Finding a crystal with a given maximum zone-centre phonon frequency without LO shift among crystals of three elements

The question is which of 12 crystals of three elements has a maximum zone-centre phonon frequency without LO shift of 778 cm⁻¹. A tolerance of 20 cm⁻¹ is allowed. Each candidate is calculated one at a time with MACE-MPA-0 in MACE. The following table shows the mean atomic mass for each candidate. These values are known in advance.

| candidate | structure | mean atomic mass (u) |
|---|---|---|
| YInO3 | R3c | 50.3 |
| Fe2CoPd | Amm2 | 69.3 |
| LiInO | P4_222 | 45.9 |
| ZrPtGe2 | P4/nmm | 107.9 |
| Au4PbBi | F-43m | 200.7 |
| Nb3CN2 | Amm2 | 53.1 |
| LaScO3 | Pmm2 | 46.4 |
| ScInN2 | P-3m1 | 46.9 |
| CoSiGe | P6_3/mmc | 53.2 |
| Au2PdSn | Heusler | 154.8 |
| Mn3Ni2Pd2 | R3m | 70.7 |
| Cr2AsP | Pmn2_1 | 52.5 |

The choice rests on earlier results for crystals of three elements. There, a higher mean atomic mass mostly comes with a lower maximum zone-centre phonon frequency without LO shift.

The first candidate is YInO3. Its maximum zone-centre phonon frequency without LO shift comes out as 567 cm⁻¹.

The value is too low. We choose LiInO, whose mean atomic mass is lower, at 45.9 u. It returns 784 cm⁻¹.

This matches the target of 778 cm⁻¹. The crystal sought is found after two runs.